Which of 11 crystals of three elements has a formation energy of −0.766 eV/atom, within 0.100 eV/atom? I calculate the formation energy with PBE+U in VASP, one candidate at a time. The table below gives the mean atomic mass of each candidate, which is known in advance.

\begin{tabular}{lr}
\hline
candidate & mean atomic mass (u) \\
\hline
Gd5Cu2Hg (I4/mcm) & 139.24 \\
Eu2Sc2O5 (Ima2) & 52.65 \\
Gd2ZnSb2 (Ibam) & 124.68 \\
RbCrF5 (P1) & 33.21 \\
V2CuO5 (Cmcm) & 30.68 \\
Gd2TlSi3 (Fddd) & 100.52 \\
EuPd3P (P4/nmm) & 100.44 \\
Mn3ZnO7 (R-3) & 31.11 \\
Fe2AgF6 (P4\_2nm) & 37.06 \\
MnHg2F4 (Pbam) & 76.02 \\
Li23Gd6C (Fm-3m) & 37.17 \\
\hline
\end{tabular}

For crystals of three elements, earlier results suggest that the formation energy is mostly higher where the mean atomic mass is higher. I let this guide the search.

For Gd5Cu2Hg, the first crystal I calculate, the result is −0.203 eV/atom.

Too high, so the next candidate should have a lower mean atomic mass. I pick Gd2ZnSb2, with 124.68 u, which gives −0.701 eV/atom.

This is the crystal I was looking for, so the search ends here.